### Mean nearest-neighbour distance of Ta (bcc) as a function of thickness of a film with (001) faces

The thickness of a film with (001) faces at which Ta (bcc) has a mean nearest-neighbour distance of 2.844 Å (tolerance 0.002 Å) is determined from a series of SevenNet-0 calculations with SevenNet. Calculations are available only at 6.6, 11.5, 16.4 and 21.3 Å.

The search begins at 21.3 Å with a result of 2.852 Å.

The value from the first run, taken at the outermost setting, was too high. This left one side of the range open, and 16.4 Å was tried next, with the result 2.844 Å. This is within the tolerance of the target, and the search ends.